Among 14 crystals of space group Pm that contain silicon, I searched for one whose density of states near the Fermi level is 0.16 states/eV per atom to within 0.01 states/eV per atom. Each candidate was calculated separately with LDA in Quantum ESPRESSO 7.5. I took the structures from an earlier relaxation at the PBEsol level. The table below lists the mean atomic mass of each candidate, which was already known.

| candidate | mean atomic mass (u) |
|---|---|
| PtIr2RuSi4 | 99.1 |
| Ni3IrSi2Ge2 | 71.2 |
| CoNi2AuSi4 | 60.7 |
| CoPtIr2Si4 | 93.8 |
| Ni3PtSi4 | 60.4 |
| CoPd2PtSi4 | 72.4 |
| NiPd3Ir2Si3 | 94.1 |
| Pt4Si3Ge | 117.2 |
| NiPd3Pt2Si3 | 94.7 |
| PdPtIr2Si4 | 99.8 |
| Ni3PdSi2Ge2 | 60.5 |
| NiPd2PtSi4 | 72.4 |
| Ni2AuPtSi4 | 77.7 |
| Ti3VSi4 | 38.4 |

Among crystals of space group Pm that contain silicon, earlier results indicate that a higher mean atomic mass usually comes with a lower density of states near the Fermi level. This tells me which candidate to try.

My first calculation was for NiPd3Pt2Si3. It gave 0.21 states/eV per atom. Since the value exceeds the target, I took PdPtIr2Si4, whose mean atomic mass is higher at 99.8 u. The result was 0.15 states/eV per atom. That matches the target of 0.16 states/eV per atom within the tolerance, so this is the crystal I was after.